Among 14 point defects in crystals that contain sulfur, the workflow searches for one with a change in volume per atom of 0.8 % within 0.2 %. The change in volume per atom is obtained from PBE+D3(BJ) calculations in GPAW, one candidate at a time. Earlier calculations provide the distance to the site's neighbours for every candidate, as shown in the following table.

| candidate | crystal structure | defect | mean distance to neighbours (Å) |
|---|---|---|---|
| Ga8Se5S3 | P3m1 | Fe-doped, cell of 48 atoms | 2.40 |
| GaIn3Se2S2 | P3m1 | 16.7% Ge | 2.43 |
| W3MoSe4S4 | P-6m2 | 8.33% P | 2.41 |
| HfSnSe2S2 | P3m1 | 25% Sb | 3.03 |
| TaS2 | R-3m | I-doped, cell of 24 atoms | 2.86 |
| TaMoS4 | P-6m2 | 2.78% As | 2.61 |
| TiSnS4 | P-3m1 | Bi-doped, −1.2% biaxial strain in the (0001) plane, cell of 24 atoms | 2.99 |
| VWMo2S8 | Pmm2 | 6.25% As | 2.55 |
| NbWTeS3 | P3m1 | Se-doped, cell of 24 atoms | 2.57 |
| ZrGeSeS3 | P3m1 | 16.7% P | 2.62 |
| WMoS4 | P-6m2 | Se-doped, cell of 24 atoms | 2.53 |
| W2Mo2Se3S5 | P3m1 | 16.7% I | 2.83 |
| HfSeS | Cm | 16.7% N | 2.06 |
| VMoSeS3 | P3m1 | 8.33% P | 2.37 |

For point defects in crystals that contain sulfur, earlier results indicate that the change in volume per atom is mostly larger where the distance to the site's neighbours is larger. The search uses this to decide which candidate to try.

The search begins with Se-doped NbWTeS3, which gives 1.7 %. The last result exceeds the target, so GaIn3Se2S2 with 16.7% Ge is calculated next, with a smaller distance to the site's neighbours of 2.43 Å. It gives −0.8 %. The last two results, joined by a straight line, meet the target at a distance to the site's neighbours of about 2.52 Å. Of the remaining crystals, Se-doped WMoS4 (2.53 Å) is closest. It gives 0.9 %. That meets the target of 0.8 % within the tolerance, and the search stops after three runs.